### Ga2InBi3 (P3m1): the biaxial strain in the (0001) plane that gives a chosen strain normal to the plane

The question here is the biaxial strain in the (0001) plane at which the strain normal to the plane of Ga2InBi3 (P3m1) comes to 0.84 %, within 0.20 %. It is answered by calculations with SevenNet-l3i5 in SevenNet. Calculations can be done at -1.6, -0.8, +0.8 and +1.6 % and at no other setting.

Starting at +0.8 %, the result is -0.80 %. It is known that a crystal that is stretched in a plane usually gets thinner across it. With the current value too low, the search continues at -1.6 %, which yields 1.61 %. A straight line through the two latest results crosses the target near -0.83 %. The closest available setting is -0.8 %, and it yields 0.80 %. With this value the target of 0.84 % is met, and no further run is needed.